For Si5GeN8 (Pm), we seek the biaxial strain in the (001) plane at which the volume per atom comes to 11.01 Å³ within 0.02 Å³, using PBEsol calculations in VASP 6.6.1. Calculations are available only at 0, +0.75, +1.5 and +2.25 %, so the answer must be chosen from these settings.

A first calculation at +1.5 % yields 10.97 Å³. The value so far is too low. Since stretching a crystal usually gives it more volume, the next run uses +2.25 %, which gives 11.07 Å³. The target of 11.01 Å³ falls between the results for the neighbouring settings +1.5 % and +2.25 %, yet both miss it by more than the tolerance. The nearest result is 10.97 Å³ for +1.5 %. Linear interpolation places the target at about +1.80 %.